Matching a target elastic constant C33 within a set of crystals of space group P-6m2

The question here is which of 12 crystals of space group P-6m2 has an elastic constant C33 of 270.5 GPa, within 20.0 GPa, where the elastic constant C33 is calculated with PET-OMAD-S in UPET 0.3.1 one candidate at a time.

For each candidate, the formation energy is known from earlier work, and the table below summarises it.

| candidate | formation energy (eV/atom) |
|---|---|
| ZrHfN2 | −1.93 |
| In2Ag3Au3 | −0.10 |
| LaSb2As3 | −0.34 |
| TiMo3N4 | −0.91 |
| Ba2Ag2CS | −0.08 |
| TiNb4AlC2 | −0.47 |
| ZrAlWC | −0.41 |
| ZrHfNb2N4 | −1.63 |
| ZrNb2MoN4 | −1.23 |
| CuIr3 | 0.08 |
| Zr2HfTiN4 | −1.88 |
| AgAu2Sn | 0.00 |

To pick candidates, we rely on what earlier results for crystals of space group P-6m2 show: those with a higher formation energy mostly have a lower elastic constant C33. For LaSb2As3, the first candidate, the calculation yields 115.0 GPa. Because the result is too low, we choose TiMo3N4 next, whose formation energy of −0.91 eV/atom is lower. Its value is 669.5 GPa. A straight line through the last two results puts the target at a formation energy of about −0.50 eV/atom. Of the remaining candidates, TiNb4AlC2 comes nearest with −0.47 eV/atom, and it gives 289.2 GPa. This crystal therefore fulfils the search, which ends after three runs.